## Finding the pressure at which MgZnSn2O6 (R3) reached a chosen lattice parameter c

For MgZnSn2O6 (R3), we looked for the pressure at which the lattice parameter c was 13.79 Å, give or take 0.02 Å. We ran PBEsol in VASP 6.6.1 at one setting after another. We could only run calculations at 0, 2, 4, 6 and 8 GPa, so we limited the search to these settings.

Our first run was at 0 GPa. It gave 14.10 Å.
We were too high at this stage. Since pressure usually shortens the lattice parameters, we moved to 2 GPa, on the side that should correct this. That run gave 14.01 Å.
Using a linear estimate from the last two runs, we expected the target at about 6.9 GPa. The run at 6 GPa, the nearest available setting, gave 13.85 Å.
We drew a straight line through the last two results. It crossed the target at about 7.5 GPa, so we ran the nearest available setting, 8 GPa, and got 13.78 Å.
This met the target of 13.79 Å within the tolerance, so we stopped.